### Finding the biaxial strain in the (10-10) plane that gives SiBPN4 (R3) a chosen density

Goal: a density of 2.38 g/cm³ for SiBPN4 (R3), within 0.01 g/cm³, by choosing the biaxial strain in the (10-10) plane. Method: optPBE-vdW, run in VASP 6.6.1. Only the settings 0, +1.5, +3 and +4.5 % are open to us.

We begin at 0 %. The result is 2.50 g/cm³.

So far the value is too high. We know that stretching a crystal usually lowers its density. The search therefore moves to +3 %. The result is 2.38 g/cm³. The result is close enough to 2.38 g/cm³. The search is complete after two runs.